### Which biaxial strain in the (010) plane gives WMo3Se8 (Pmm2) the wanted band gap

We searched for the biaxial strain in the (010) plane that gave WMo3Se8 (Pmm2) a band gap of 0.826 eV, within 0.004 eV. The calculations used r2SCAN+rVV10 in VASP. The crystal structures had been relaxed with PBE+D3(BJ) before these calculations. The available settings were -1.5, -0.75, 0, +0.75 and +1.5 %. No others could be used.

We started at 0 %. The result was 0.850 eV.
That was too high. One run did not show which way to go, so we tried -0.75 %. It gave 0.870 eV.
We drew a straight line through the last two results. It hit the target near +0.90 %. We ran the closest setting, +0.75 %, and got 0.828 eV.
This lay within the tolerance of the target, so we stopped.